## Search over the biaxial strain in the (11-20) plane for a target mean nearest-neighbour distance of B2PN (P3m1)

At which biaxial strain in the (11-20) plane does the mean nearest-neighbour distance of B2PN (P3m1) come to 1.683 Å, within 0.001 Å? This is determined with PBE in Quantum ESPRESSO. Calculations are available for -1, 0, +1 and +2 % only.

The first calculation, at +1 %, results in 1.706 Å.

It is known that stretching a crystal usually moves its atoms apart. As the current value is too high, -1 % is run next and gives 1.683 Å. With this, the tolerance is satisfied. In total, two runs were made.